The aim is to find the number of layers that brings the band gap of ZrS2 (CdI2 type) to 1.112 eV within 0.010 eV, using rev-vdW-DF2 calculations performed in VASP. The available runs are restricted to the settings 1, 2, 3 and 5 layers.

A first calculation at 5 layers gives 0.889 eV. Because the initial run was made at the extreme setting and its value was too low, the search could continue in one direction only. At 3 layers the value is 0.986 eV.

The last step brought the result closer without reaching the target. A further step to 2 layers gives 1.026 eV. Moving further in the same direction, to 1 layer, gives 1.114 eV, since the previous step was insufficient. This meets the target within the tolerance, and the search is concluded.